**Which of the crystals with the spinel structure that contain sulfur has the wanted minimum direct gap**

Among 12 crystals with the spinel structure that contain sulfur, one with a minimum direct gap of 3.420 eV is wanted. Results within 0.070 eV count as a match. The minimum direct gap comes from HSE06@PBE calculations in GPAW, done for one candidate after another. A relaxation with PBEsol was done first. The calculations here use the resulting structures.

The mean atomic mass does not need to be calculated. The table lists it for every candidate.

| candidate | mean atomic mass (u) |
|---|---|
| CaAl2S4 | 31.8 |
| Lu2HgS4 | 97.0 |
| Al2HgS4 | 54.7 |
| MgIn2S4 | 54.6 |
| Lu2MgS4 | 71.8 |
| In2CdS4 | 67.2 |
| MgAl2S4 | 29.5 |
| ZnIn2S4 | 60.5 |
| La2MgS4 | 61.5 |
| Lu2ZnS4 | 77.7 |
| Al2CdS4 | 42.1 |
| Lu2CdS4 | 84.4 |

The choice of candidate follows earlier results. For crystals with the spinel structure that contain sulfur, the minimum direct gap mostly falls as the mean atomic mass rises.

The first crystal to be calculated is Lu2HgS4. It gives 1.305 eV. The result falls short of the target. The next crystal needs a lower mean atomic mass. CaAl2S4 fits this with 31.8 u. Its result is 3.624 eV. The last two results define a straight line. On this line, the target lies at a mean atomic mass of about 37.5 u. The next candidate is Al2CdS4, with 42.1 u. It gives 3.517 eV. A straight line through the last two results puts the target at a mean atomic mass of about 51.4 u. Of the remaining candidates, MgIn2S4 comes nearest, with 54.6 u. It gives 2.702 eV. After four runs, no matching crystal was found. The search rule and the earlier results set the expected mean atomic mass between 42.1 u and 54.6 u. However, no untried candidate has a mean atomic mass in this interval. The nearest result belongs to Al2CdS4, with a value of 3.517 eV.